## The density of AlIn2Sb2As (Imm2) as a function of biaxial strain in the (100) plane

Using r2SCAN in VASP, we look for the biaxial strain in the (100) plane at which AlIn2Sb2As (Imm2) reaches a density of 5.01 g/cm³, allowing a deviation of 0.01 g/cm³. We cannot choose the setting freely, because runs are possible only at 0, +1.2, +2.4 and +3.6 %.

At 0 %, the starting point, the result is 5.18 g/cm³.

As stretching a crystal usually lowers its density, and the present value is too high, the search moves towards +1.2 %. With this setting we obtain 5.10 g/cm³.

A straight line through the last two runs reaches the target at about +2.5 %. The nearest setting available is +2.4 %, which gives 5.01 g/cm³.

With this value inside the tolerance, the search is complete after three runs.